# Memo: density of states near the Fermi level requirement and candidate selection among crystals of space group P2_13

Question: which of 8 crystals of space group P2_13 has a density of states near the Fermi level of 0.326 states/eV per atom, within 0.020 states/eV per atom? The density of states near the Fermi level is calculated for one candidate at a time with PBE in GPAW. Relaxation of the crystal structures had been carried out with PBEsol beforehand. Already available for all candidates is the mean atomic mass, shown below.

```
candidate  mean atomic mass (u)
ZnPt                     130.23
BeAu                     102.99
FeGe                      64.24
CrSi                      40.04
AlCo                      42.96
PtGe                     133.86
PtSi                     111.58
NiSi                      43.39
```

As earlier results for crystals of space group P2_13 show, a higher mean atomic mass usually means a lower density of states near the Fermi level. Candidates are chosen with this in mind.

FeGe was calculated first and gives 0.821 states/eV per atom. The value is above target. A higher mean atomic mass should help, so PtGe (mean atomic mass 133.86 u) was run next and gives 0.309 states/eV per atom. The crystal meets the requirement, so no further candidates are checked. Total: two runs.